We look for a density of states near the Fermi level of 0.90 states/eV per atom, within 0.04 states/eV per atom, among 10 films with (001) faces. Each candidate is calculated in turn with PBEsol in Quantum ESPRESSO.

Earlier calculations give the following values of mean nearest-neighbour distance for the candidates.

| candidate | crystal structure | film | mean nearest-neighbour distance (Å) |
|---|---|---|---|
| LaMnSi2(001) | Cmcm | 4.0 Å | 2.54 |
| Ti4VSi3(001) | – | 10 Å, V at the surface | 2.47 |
| ScN(001) | rock salt | 15.7 Å | 2.20 |
| LiFeO2(001) | I4_1/amd | 6.1 Å | 1.99 |
| TiNiSi(001) | Pnma | 10.4 Å | 2.37 |
| MnFe2Co2(001) | C2/m | 13.3 Å | 2.38 |
| CoPt(001) | – | 9 Å, Pt at the surface | 2.55 |
| ZrC(001) | rock salt | 4.7 Å | 2.20 |
| TiSi(001) | Pnma | 14.9 Å | 2.45 |
| VO2(001) | P4_2/mnm | 5.6 Å | 1.77 |

Among films with (001) faces, a larger mean nearest-neighbour distance has mostly gone with a higher density of states near the Fermi level in earlier results. The search uses this to pick candidates. For ZrC(001), the first candidate, the result is 0.11 states/eV per atom. The result is too low. We move to a crystal with a larger mean nearest-neighbour distance, CoPt(001) (2.55 Å), which gives 1.22 states/eV per atom. The linear estimate from the last two results is a mean nearest-neighbour distance of about 2.45 Å. The closest remaining candidate is TiSi(001) (2.45 Å). It gives 0.69 states/eV per atom. From the last two results, a straight line meets the target at a mean nearest-neighbour distance of roughly 2.49 Å. Among those left, Ti4VSi3(001) is nearest with 2.47 Å, and its result is 0.87 states/eV per atom. Since this lies within the tolerance, the search ends with this crystal.